Minimum direct gap of AlGaInAs3 (Cm) as a function of strain along [001] under uniaxial stress

Calculations with HSE06@PBE in GPAW 26.7.0 were used to find the strain along [001] under uniaxial stress giving AlGaInAs3 (Cm) a minimum direct gap of 1.31 eV, within 0.01 eV. Relaxation of the structures had been done with PBEsol, ahead of the calculations listed here. Runs were possible only at the following settings: -1, -0.5, 0, +0.5 and +1 %.

The run at 0 % came first and gave 1.29 eV. The result fell short of the target, but a single run gave no direction. A second run at +0.5 % gave 1.26 eV. From the last two runs, a linear estimate pointed to about −0.33 %. At −0.5 %, the nearest setting available, the result was 1.31 eV. That met the target of 1.31 eV within the tolerance, so the search stopped.